A search among films with (11-20) faces for a given ionisation energy

It is asked which of 16 films with (11-20) faces has an ionisation energy of 6.6 eV, within 0.1 eV. The ionisation energy is calculated with r2SCAN+rVV10 in VASP 6.6.1 for one candidate at a time. The geometries had been obtained in advance by relaxation with r2SCAN. From earlier calculations, the band gap is known for each of the candidates. The table below gives these values.

| candidate | crystal structure | film | band gap (eV) |
|---|---|---|---|
| AlInAs2(11-20) | R3m | 8.4 Å | 1.5 |
| Al3BiSbAs(11-20) | P3m1 | 8.6 Å | 1.0 |
| InBP2(11-20) | R3m | 7.3 Å | 0.8 |
| MgZnO2(11-20) | P3m1 | 9.8 Å | 2.5 |
| Al2SbAs(11-20) | R3m | 10.5 Å | 0.8 |
| MgTe(11-20) | wurtzite | 13.7 Å | 3.2 |
| Hg2TeSe(11-20) | R3m | 9.1 Å | 0.9 |
| AlBSbN(11-20) | P3m1 | 6.8 Å | 0.6 |
| MgBeHgS3(11-20) | P3m1 | 5.8 Å | 2.4 |
| Ca3SeS2(11-20) | P-6m2 | 6.0 Å | 2.1 |
| PdTeSe(11-20) | P3m1 | 3.9 Å | 0.7 |
| AlBSb2(11-20) | R3m | 8.0 Å | 0.6 |
| AlBN2(11-20) | P3m1 | 8.6 Å | 3.2 |
| NaCNO(11-20) | R3m | 6.9 Å | 5.1 |
| CsLuS2(11-20) | R-3m | 7.9 Å | 2.8 |
| GaBN2(11-20) | P3m1 | 8.6 Å | 2.4 |

Earlier results for films with (11-20) faces show that those with a larger band gap mostly have a higher ionisation energy. This is used to guide the choice of candidates.

1. The search begins with Ca3SeS2(11-20), and its ionisation energy is found to be 4.6 eV.
2. Since the value falls short of the target, a candidate with a larger band gap is chosen, namely MgTe(11-20) (3.2 eV). The calculation yields 6.2 eV.
3. The value is too low. The next candidate is therefore NaCNO(11-20), whose band gap is larger, at 5.1 eV, and for which 6.5 eV is obtained.

With this, the crystal that was sought has been found.